Dependence of the band gap of InCuPCl (I2_12_12_1) on biaxial strain in the (001) plane

The biaxial strain in the (001) plane at which InCuPCl (I2_12_12_1) attains a band gap of 0.463 eV, within 0.010 eV, is sought through calculations with PBE+D3(BJ) in CP2K. Structures had previously been relaxed with PBEsol. Values exist only at -1, 0, +1 and +2 %, with no intermediate settings.

Initially, at -1 %, the value is 0.258 eV. The next run uses +1 % and gives 0.403 eV. It lies on the only remaining side, because the first run, at an extreme setting, was too low. By a straight line through the two latest runs, the target lies at about +1.8 %, so +2 % is next, giving 0.462 eV. This is within the tolerance of the target, and the search ends.